For SiGeSn (Cm), the task is to tune the share of Sn replaced by Pb until the lattice parameter a is 13.8280 Å to within 0.0100 Å. The calculations were done with r2SCAN in VASP 6.6.1. For reference, the setup only allows runs at 0, 25, 50, 75 and 100 %.

At 50 %, the first calculation comes out at 13.9111 Å. That's too high, and from one run there's no telling which way to go, so the second run is at 75 %. It gives 13.9694 Å. A straight-line fit to the last two runs points to about 14 %. The nearest setting is 25 %, with a result of 13.8244 Å. This one is inside the tolerance, which ends the search.